# Finding the share of Mo replaced by W at which ZrMo3Te8 (Pm) reaches a target formation energy

For ZrMo3Te8 (Pm), which share of Mo replaced by W brings the formation energy to −0.269 eV/atom, within 0.007 eV/atom? We calculate it with rVV10, using the unnamed code. Any run has to use one of 0, 33.3, 66.7 and 100 %. Settings in between are not available.

Run one, at 100 %: −0.130 eV/atom. The first run used an end of the available range and gave a value above the target. Only settings on one side remain, so 66.7 % is run next. It gives −0.174 eV/atom. Good direction, not there yet. Going further to 33.3 % gives −0.223 eV/atom. The linear estimate from the last two runs is about 2 %. The nearest setting we can use is 0 %: −0.267 eV/atom. This is close enough to −0.269 eV/atom, within the tolerance. The search ends after four runs.